### Adjusting the strain along [100] under uniaxial stress to reach a set minimum direct gap in Sc2Ti2O7 (C2/m)

To establish the strain along [100] under uniaxial stress that gives Sc2Ti2O7 (C2/m) a minimum direct gap of 3.85 eV (tolerance 0.01 eV), a series of PBEsol calculations was performed with VASP. Runs are available at -0.75, 0, +0.75 and +1.5 % and at no other settings.

The first calculation, at +1.5 %, gave 3.87 eV. An extreme setting was used for the first run, and its value exceeded the target. The remaining candidates therefore all lay to one side of it. Moving to 0 % gave 3.81 eV.

From a linear estimate through the last two runs, the target should be reached at roughly +1.00 %. At +0.75 %, the closest accessible setting, the value was 3.85 eV. With this value inside the tolerance, the search was concluded.